Problem: which of 8 indium vacancies in crystals that contain phosphorus has a defect formation energy of 2.28 eV, within 0.03 eV? I calculate the defect formation energy with SevenNet-l3i5+D3(BJ) in SevenNet, one candidate at a time.

I start from the outward shifts of the neighbours found in earlier calculations, listed here for each candidate.

| candidate | crystal structure | defect | mean outward shift of neighbours (Å) |
|---|---|---|---|
| AlIn3P4 | P-43m | In vacancy, cell of 31 atoms | -0.26 |
| InP | zinc blende | In vacancy, cell of 31 atoms | -0.22 |
| In3AsP2 | I-4m2 | In vacancy (next to 4 P), cell of 29 atoms | -0.22 |
| In5AsP4 | Cm | In vacancy (site 4 of 5), cell of 29 atoms | -0.22 |
| Ga2In4As3P3 | Cm | In vacancy (site 4 of 4), cell of 23 atoms | -0.33 |
| AlInAsP | Pmm2 | In vacancy, cell of 31 atoms | -0.34 |
| GaIn5Sb2P4 | C222 | In vacancy (site 3 of 3), cell of 23 atoms | -0.19 |
| In3As2P | P3m1 | In vacancy (next to 3 As and 1 P), cell of 23 atoms | -0.34 |

I choose using a trend from earlier results for indium vacancies in crystals that contain phosphorus: where the outward shift of the neighbours is larger, the defect formation energy is mostly higher as well.

1. My first choice is the In vacancy in In3AsP2, which gives 2.92 eV.
2. Too high. I move to a smaller outward shift of the neighbours and choose the In vacancy in Ga2In4As3P3 (-0.33 Å), which gives 2.29 eV.

That matches the target of 2.28 eV within the tolerance, so I stop here.